Among 9 point defects in crystals that contain scandium, we are looking for a defect formation energy of 8.2 eV, within 0.3 eV, calculating one candidate after another with PET-OMat-S+D3(BJ) in UPET. The table below collects the outward shift of the neighbours of each candidate, taken from earlier calculations.

| candidate | crystal structure | defect | mean outward shift of neighbours (Å) |
|---|---|---|---|
| Cs2ScAgCl6 | Fm-3m | Ag-on-Cs antisite, cell of 30 atoms | -0.03 |
| Sc6GaIn2N9 | P-31m | N vacancy (site 3 of 3), cell of 35 atoms | 0.08 |
| YScAlN3 | P3m1 | N vacancy (next to 3 Al and 3 Y), cell of 23 atoms | 0.06 |
| YSc3InN5 | Cm | N vacancy (next to 2 In and 4 Sc), cell of 29 atoms | 0.03 |
| Sc2AlIn2N5 | R3m | In vacancy (site 2 of 2), cell of 39 atoms | 0.09 |
| YSc5In2N8 | R3m | Sc-on-In antisite (site 2 of 2), cell of 48 atoms | -0.05 |
| YSc2InN4 | R3m | Y vacancy, cell of 31 atoms | 0.12 |
| YSc3In2N6 | Amm2 | N vacancy (next to 2 In, 3 Sc and 1 Y), cell of 23 atoms | 0.00 |
| Sc2CdO4 | spinel | Sc-on-Cd antisite, cell of 28 atoms | -0.16 |

Among point defects in crystals that contain scandium, a larger outward shift of the neighbours has mostly gone with a higher defect formation energy in earlier results, so that is our guide here.

1. The first candidate is the Ag-on-Cs antisite in Cs2ScAgCl6, and it gives 4.5 eV.
2. Too low. Going to a larger outward shift of the neighbours, we tried the N vacancy in YScAlN3 (0.06 Å) and got 3.7 eV.
3. For the N vacancy in YScAlN3 the result moved away from the target, which shows that the outward shift of the neighbours alone does not settle it. The search continues. To bring the value up to the target, we chose a crystal with a larger outward shift of the neighbours, namely the In vacancy in Sc2AlIn2N5 at 0.09 Å. The result is 4.3 eV.
4. Since we fell short, the next candidate is the Y vacancy in YSc2InN4, whose outward shift of the neighbours is larger at 0.12 Å. It comes out at 8.4 eV.

That matches the target of 8.2 eV, so this crystal is our answer and the search is done.